This search finds the strain along [001] under uniaxial stress for which Co3Ni5Si8 (Pm) reaches a uniaxial stress of −1.036 GPa, with a tolerance of 0.300 GPa. Runs use PBE in VASP. Runs are possible only at -2, -1, +1 and +2 %.

At −2 %, the result is −1.941 GPa. More stretching needs more tensile stress. As the value is too low, +1 % is the next setting to try. It gives 1.515 GPa. A straight-line estimate gives about −1.2 %. The nearest setting, −1 %, yields −0.934 GPa. The target is met within the tolerance, which ends the search.